Which of 11 sheets that contain hafnium has an electron affinity of 4.8 eV, within 0.1 eV? To answer this, the electron affinity was calculated one candidate at a time using optB88-vdW in CP2K. The crystal structures used here had already been relaxed with PBE+D3(BJ) before these calculations were carried out. For each of the candidates, the band gap had already been calculated previously, and the values are listed below.

<table>
<tr><th>candidate</th><th>form</th><th>band gap (eV)</th></tr>
<tr><td>ZrHf2S6</td><td>single layer</td><td>1.2</td></tr>
<tr><td>HfTiS4</td><td>2 layers</td><td>0.4</td></tr>
<tr><td>ZrHfSn2S8</td><td>single layer</td><td>1.3</td></tr>
<tr><td>HfSn2Se6</td><td>2 layers</td><td>0.3</td></tr>
<tr><td>Hf2Se3S</td><td>2 layers</td><td>0.6</td></tr>
<tr><td>ZrHfS4</td><td>2 layers</td><td>1.1</td></tr>
<tr><td>Hf3SeS5</td><td>single layer</td><td>1.1</td></tr>
<tr><td>ZrHf3Se8</td><td>2 layers</td><td>0.4</td></tr>
<tr><td>HfBrN</td><td>single layer</td><td>2.3</td></tr>
<tr><td>ZrHf3N4Cl4</td><td>2 layers</td><td>2.2</td></tr>
<tr><td>ZrHfN2Cl2</td><td>single layer</td><td>2.1</td></tr>
</table>

Since earlier results for sheets that contain hafnium show that a larger band gap generally comes with a smaller electron affinity, this was used as a guide in the search.

The first candidate is ZrHf2S6, whose electron affinity comes out as 5.6 eV.

The result is too high, which points to a larger band gap. The next candidate is therefore HfBrN, with a band gap of 2.3 eV, and it gives 4.1 eV.

Because the last result is too low, ZrHfN2Cl2 was taken next, as its band gap of 2.1 eV is smaller, and the calculation gives 4.9 eV.

This value is sufficiently close to the target, so this crystal is the one the search was aiming for.